### Locating the pressure at which MgZnF4 (I4_1/amd) reached the desired minimum direct gap

In this section, the pressure was sought at which the minimum direct gap of MgZnF4 (I4_1/amd) reached 4.44 eV to within 0.01 eV. The runs were made with PBE in VASP 6.6.1. No settings other than 0, 2.5, 5 and 7.5 GPa could be used for the runs.

A first run was made at 0 GPa. It gave 4.34 eV. A value that was too low came from the first run, which had used the outermost setting. This left settings on a single side, and the run with 2.5 GPa that came next gave 4.45 eV. Since the value was within the tolerance, the search concluded, having required two runs in all. By interpolation between the runs, exactly 4.44 eV corresponded to about 2.27 GPa.